## Data on MoS2 (R3m): lattice parameter a versus share of S replaced by Se

The aim here is to find the share of S replaced by Se at which the lattice parameter a of MoS2 (R3m) reaches 3.169 Å within 0.007 Å, using LDA calculations in SIESTA 5.4.2. Runs are available at 0, 25, 50, 87.5 and 100 % and at no other settings, which means the setting in question can only be one of these.

The initial run is made at 87.5 % and gives 3.256 Å. Since the value is too high and one run cannot indicate the direction, a second calculation is carried out at 50 %, with a result of 3.200 Å.

A straight line through the last two runs reaches the target at about 29 %, so the nearest available setting, 25 %, is taken next and gives 3.165 Å. This satisfies the tolerance, and the search is complete.